This search targets a minimum direct gap of 3.166 eV, within 0.009 eV, for Si3Ge3N8 (Imm2), varying the biaxial strain in the (001) plane. All runs use HSE06@PBE in GPAW 26.7.0. The crystal structures had been relaxed beforehand with PBE. Runs can be performed at -2, -1, 0, +1 and +2 %, and at no other setting.

The first run, at 0 %, gives 3.264 eV.

This is above the target, and a single run does not show which way to go, so a second run is made at +2 %. It gives 3.169 eV. This meets the target within the tolerance. In total, two runs were needed.